The strain along [110] under uniaxial stress at which the volume per atom of MgHg4Te4Se (I-4) reaches 35.13 Å³, within 0.01 Å³, is sought by calculations with PBE in GPAW. Runs are possible only at the following settings: -1.5, -0.75, 0, +0.75 and +1.5 %.

A value of 35.00 Å³ results from the initial run at 0 %. The value obtained so far is too low. Since stretching a crystal usually gives it more volume, +0.75 % was run next, and 35.06 Å³ was obtained. By linear estimate, the target should be reached at about +1.62 %. The next run is therefore made at +1.5 %, which gives 35.13 Å³. The result is close enough to 35.13 Å³, so the search is ended. In total, three runs were made.